### Sc3AlN4 (I4/mmm) and the biaxial strain in the (001) plane needed for a target Poisson's ratio

At which biaxial strain in the (001) plane does the Poisson's ratio of Sc3AlN4 (I4/mmm) reach 0.196, within 0.001? Calculations with PBEsol in Quantum ESPRESSO 7.5 answer this. Each candidate setting must come from this list: -1, -0.5, 0, +0.5 and +1 %.

A first calculation at -1 % yields 0.202. No setting lies past the first one, and that first run gives a value that is too high. The search therefore turns to the remaining side and tries -0.5 %, which produces 0.200. A linear estimate from the last two results points to about +0.50 %. We run the closest setting, +0.5 %, and get 0.196. This result lies close enough to the target of 0.196, and the search ends after three runs.

The table that follows brings the runs together in the order in which we performed them.

| strain (%) | Poisson's ratio |
|---|---|
| -1 | 0.202 |
| -0.5 | 0.200 |
| 0.5 | 0.196 |